Among 9 films with (10-10) faces, we look for one with a surface energy of 2.320 J/m² ± 0.080 J/m². Candidates are calculated one by one with PET-OMAD-S in UPET.

Known mean nearest-neighbour distances of the candidates, from earlier calculations:

| candidate | crystal structure | film | mean nearest-neighbour distance (Å) |
|---|---|---|---|
| ScCuSi(10-10) | P-62m | 11.0 Å | 2.5364 |
| V2N3(10-10) | P-3m1 | 7.2 Å | 1.6844 |
| Ta2NbC3(10-10) | P-3m1 | 8.1 Å | 2.0854 |
| InP(10-10) | wurtzite | 14.4 Å | 2.5166 |
| CuRu(10-10) | R-3m | 5.3 Å | 2.4943 |
| LuTe(10-10) | NiAs type | 10.4 Å | 2.9391 |
| Na2AgSn(10-10) | P6_3/mmc | 4.2 Å | 2.9258 |
| ScRuGe(10-10) | P-62m | 11.9 Å | 2.5615 |
| Zr2VN3(10-10) | P-3m1 | 8.1 Å | 2.0589 |

Guide: among films with (10-10) faces, earlier results link a larger mean nearest-neighbour distance with a lower surface energy in most cases.

1. Starting with Ta2NbC3(10-10), the calculation gives 3.641 J/m².
2. The value exceeds the target, so the choice moves to a larger mean nearest-neighbour distance. ScRuGe(10-10) (2.5615 Å) gives 2.097 J/m².
3. A straight line through the last two results puts the target at a mean nearest-neighbour distance of about 2.4927 Å. Of those left, CuRu(10-10) (2.4943 Å) is nearest and gives 2.349 J/m².

This crystal meets the target 2.320 J/m², and the search ends.